For MgGeSn2O4 (single layer), the aim was to find the strain along a shortest lattice vector under uniaxial stress at which the effective hole mass came to 4.05 mₑ, to within 0.04 mₑ. This was done by calculations with r2SCAN+rVV10, using the unnamed plane-wave code. No settings other than -0.8, 0, +0.8 and +1.6 % could be used for the runs.

A first run was made at -0.8 %. It gave 4.90 mₑ.

The first run used the extreme setting at one end of the available range, and its value was already too high. Only settings on one side of it could therefore bring the value down, and the next run used +0.8 %, which gave 4.30 mₑ.

A linear estimate from the last two runs placed the target near +1.47 %. The run was made at the nearest available setting, +1.6 %, and gave 4.07 mₑ.

It fell within the tolerance, so the search stopped at this point.